Looking through crystals of space group P6_3/mmc that contain oxygen for a crystal of the right density

Here the search is over 12 crystals of space group P6_3/mmc that contain oxygen for a density of 1.9 g/cm³, allowing 0.1 g/cm³. The calculations are done one at a time with rigid-ion Morse in LAMMPS. The mean atomic mass is already known for every candidate, as listed below.

<table>
<tr><th>candidate</th><th>mean atomic mass (u)</th></tr>
<tr><td>SnO2</td><td>50.24</td></tr>
<tr><td>SrTiO3</td><td>36.70</td></tr>
<tr><td>SiO2</td><td>20.03</td></tr>
<tr><td>AlCuO2</td><td>30.63</td></tr>
<tr><td>LiScO2</td><td>20.97</td></tr>
<tr><td>BaTiO3</td><td>46.64</td></tr>
<tr><td>Zn2Al2O5</td><td>29.41</td></tr>
<tr><td>Sc2Zn2O5</td><td>33.41</td></tr>
<tr><td>TiO2</td><td>26.62</td></tr>
<tr><td>CuScO2</td><td>35.12</td></tr>
<tr><td>ScZn4AlO7</td><td>34.27</td></tr>
<tr><td>SrZrO3</td><td>45.37</td></tr>
</table>

To choose the next candidate, it helps that for crystals of space group P6_3/mmc that contain oxygen a higher mean atomic mass has mostly gone with a higher density in earlier results.

For the first calculation I took SrTiO3. The result is 4.8 g/cm³. That is too high, so the next candidate should have a lower mean atomic mass: SiO2, with 20.03 u. It gives 2.0 g/cm³. So this is the one, and the search ends after two runs.